Determination of the pressure required for a given volume per atom of RuMoN2 (P3m1)

We determine the pressure for which the volume per atom of RuMoN2 (P3m1) comes to 9.54 Å³, within 0.03 Å³, by a sequence of calculations with PET-OMAD-S in UPET 0.3.1. At settings other than 0, 5, 10, 15 and 20 GPa, no runs could be done.

The calculation at 0 GPa serves as a starting point and gives 9.89 Å³.

It is known that pressure lowers the volume per atom. With the current value too high, the search therefore moves to 5 GPa, where the result is 9.70 Å³.

A straight line fitted through the two latest points meets the target near 9.2 GPa. The closest setting available, 10 GPa, yields 9.54 Å³.

With 9.54 Å³ at 10 GPa, the target of 9.54 Å³ is met.